# Worked example: tuning the minimum direct gap of Cu2O (Pn-3m) through the biaxial strain in the (110) plane

The task in this exercise is to find the biaxial strain in the (110) plane that brings the minimum direct gap of Cu2O (Pn-3m) to 1.87 eV, to within 0.01 eV, using HSE06 as implemented in VASP. Structural relaxation was not part of these runs: it had been done before with PBE. Calculations are available only at the following settings: 0, +0.8, +1.6 and +2.4 %.

To start, we try 0 %, which gives 1.96 eV. Our first choice was an extreme setting, and it produced a value that is too high. Only one side of the range is left to search. Running +1.6 % gives 1.87 eV. That value lies close enough to the target of 1.87 eV, and the search stops after two runs.